# Search over strain along [0001] under uniaxial stress for a chosen uniaxial stress of MgHgS2 (P3m1)

This section looks for the strain along [0001] under uniaxial stress that gives MgHgS2 (P3m1) a uniaxial stress of −1.2 GPa, within 0.1 GPa. All runs use SevenNet-l3i5 in SevenNet. Calculations are available only at -2, -1, +1 and +2 %.

The first run is at +2 %. It gives 1.2 GPa. A result that is too high calls for a change of setting. The change is chosen because more stretching needs more tensile stress. −1 % is taken next. It yields −0.6 GPa. A linear estimate gives about −2.0 %. The run is made at −2 %, as close as the settings allow. The result is −1.2 GPa. The target of −1.2 GPa is reached within the tolerance. The search ends after three runs.

The runs described above are listed below in the order in which they were made.

\begin{tabular}{lr}
\hline
strain (\%) & uniaxial stress (GPa) \\
\hline
2 & 1.2 \\
-1 & -0.6 \\
-2 & -1.2 \\
\hline
\end{tabular}